To find a crystal with a band gap of 2.473 eV within 0.100 eV among 11 crystals of space group R-3, candidates are calculated one after another with r2SCAN+D3(BJ) in the unnamed plane-wave code. For each candidate, the mean nearest-neighbour distance is known from earlier calculations and appears in the following table.

| candidate | mean nearest-neighbour distance (Å) |
|---|---|
| NaNbO3 | 1.98 |
| KNbO3 | 2.05 |
| HfZnF6 | 2.00 |
| InGeTe3 | 2.63 |
| HfCdO3 | 2.08 |
| ZnSiSe3 | 2.39 |
| ZnGeO3 | 1.89 |
| SiBiTe3 | 2.61 |
| CdPSe3 | 2.31 |
| MgPSe3 | 2.30 |
| LiNbO3 | 1.93 |

The choice is guided by earlier results for crystals of space group R-3: in these, a larger mean nearest-neighbour distance mostly comes with a smaller band gap.

Calculation starts with LiNbO3, whose band gap comes out at 4.419 eV.

Since the result exceeds the target, the next choice is MgPSe3, whose mean nearest-neighbour distance of 2.30 Å is larger. It yields 2.466 eV.

The search therefore ends here, with this crystal as the one sought.